The question now is which of 12 bromine-doped crystals has a substitution energy of -0.6 eV, to within 0.1 eV. I calculate the substitution energy with PET-OMat-S in UPET, one candidate at a time.

Here is the distance to the site's neighbours of each candidate, as found in earlier calculations.

```
candidate,crystal structure,defect,mean distance to neighbours (Å)
GeSb2Te2Se2,R-3m,"Br-doped, cell of 28 atoms",3.275
Zn2BeHgTe4,Pmm2,"Br-doped, cell of 32 atoms",2.956
CdHg5SeS5,P3m1,"Br-doped, cell of 36 atoms",3.040
WSi2,P6_222,"Br-doped, cell of 27 atoms",2.742
GaTe,–,"Br-doped, sheet, cell of 36 atoms",2.759
ZnS,P6_3mc,"Br-doped, cell of 48 atoms",2.696
Cu2AgPS4,Pmn2_1,"Br-doped, cell of 32 atoms",2.656
BaS,rock salt,"Br-doped, cell of 32 atoms",3.366
CuAsS,Pnma,"Br-doped, cell of 24 atoms",2.636
Ga4FeAgSe8,C2,"Br-doped, cell of 28 atoms",2.778
Cd5Te2SeS2,R3m,"Br-doped, cell of 30 atoms",2.969
PdTe2,CdI2 type,"Br-doped, +0.8% biaxial strain in the (0001) plane, cell of 27 atoms",2.774
```

Earlier results for bromine-doped crystals show that those with a larger distance to the site's neighbours mostly have a lower substitution energy. I use this to guide my choice. For Br-doped Ga4FeAgSe8, the first candidate, I find -0.4 eV. That is too high, so I turn to a crystal with a larger distance to the site's neighbours: Br-doped Zn2BeHgTe4, at 2.956 Å. It gives -0.1 eV. With Br-doped Zn2BeHgTe4 the value went the wrong way, contrary to the rule of thumb. Clearly the distance to the site's neighbours does not decide everything, and the search continues. Since the value lies above the target, I choose a crystal with a larger distance to the site's neighbours. This is Br-doped CdHg5SeS5 (3.040 Å), which gives -0.7 eV. That meets the target -0.6 eV within the tolerance, so the search ends with this crystal.